For SrLi2SnS4 (I-42m), the pressure is varied until the lattice parameter c is 7.63 Å within 0.01 Å. Each run is a PBEsol calculation in the unnamed plane-wave code. We can run at 0, 1, 2 and 3 GPa, nothing in between.

Run one is at 0 GPa and gives 7.83 Å. Pressure usually shortens the lattice parameters. With the current value too high, that points to 2 GPa, which gives 7.64 Å. This is within the tolerance, so the search ends.